At what thickness of a film with (11-20) faces does the electron affinity of CsGeBr3 (R3m) reach 3.505 eV, to within 0.020 eV? In this example we answer that question with PBE+D3 calculations in CP2K 2026.2. A separate method, PBE, was used to relax the crystal structures before these calculations were run. Each calculation has to use one of the settings listed here: 4, 8, 12 and 16 Å.

At 4 Å, the first run comes out at 2.787 eV. Our first run sat at one end of the range of settings, and the value it gave was too low. The only way forward is towards the other end, so we try 8 Å next and obtain 3.207 eV. The direction was right and the step too small, so we try 16 Å next. It gives 3.513 eV. That is close enough to the target of 3.505 eV, and we can stop.